The question is at which biaxial strain in the (001) plane the strain normal to the plane of GeC (rock salt) reaches -1.940 %, within 0.300 %. Calculations with LAK in VASP 6.6.1 answer it. Calculations are available only at -3, -1.5, +1.5 and +3 %, so the answer must be chosen from these settings.

Starting at +1.5 % gives -1.275 %.

It is known that a crystal that is stretched in a plane usually gets thinner across it. The present value is too high, so the search moves to +3 % and obtains -2.085 %. With this result inside the tolerance, the search stops.